Calculations with rev-vdW-DF2 in VASP 6.6.1 are performed on one candidate at a time to find which of 11 crystals of space group P3m1 that contain sulfur has a density of 5.7 g/cm³, within 0.1 g/cm³. Known values of the mean atomic mass for the candidates are collected in the following table.

| candidate | mean atomic mass (u) |
|---|---|
| TaMoSe2S2 | 83.2 |
| Zr2MoSnS8 | 54.5 |
| ReMoTe3S | 116.2 |
| Ti4Se5S3 | 56.9 |
| Al2CuGeS5 | 38.9 |
| ZrHf2Se3S3 | 86.8 |
| TaSn2Se4S2 | 88.7 |
| Zr2HfSe3S3 | 77.1 |
| ZrPbS4 | 71.1 |
| Mo4Te2Se3S3 | 81.0 |
| HfSeS | 96.5 |

Among crystals of space group P3m1 that contain sulfur, a higher mean atomic mass has been found in earlier results to go mostly with a higher density, and the selection was guided accordingly. The first crystal examined is TaMoSe2S2, and its density is 6.9 g/cm³. This result is too high, so a crystal with a lower mean atomic mass is taken next: Ti4Se5S3, with a mean atomic mass of 56.9 u. It gives 4.6 g/cm³. A straight line through the last two results places the target at a mean atomic mass of about 69.5 u. Of the remaining candidates, ZrPbS4 comes nearest (71.1 u) and gives 5.0 g/cm³. To raise the result, a crystal with a higher mean atomic mass is selected: Mo4Te2Se3S3 (81.0 u). Its calculation yields 6.5 g/cm³. A linear estimate from the two most recent results suggests a mean atomic mass of roughly 75.7 u. The closest candidate left is Zr2HfSe3S3, at 77.1 u, which yields 5.4 g/cm³. No further crystal was identified. From the results obtained so far and the rule used to guide the search, the desired crystal is expected to have a mean atomic mass between 77.1 u and 81.0 u, yet none of the remaining candidates falls in this interval. The closest value was found for Zr2HfSe3S3, at 5.4 g/cm³.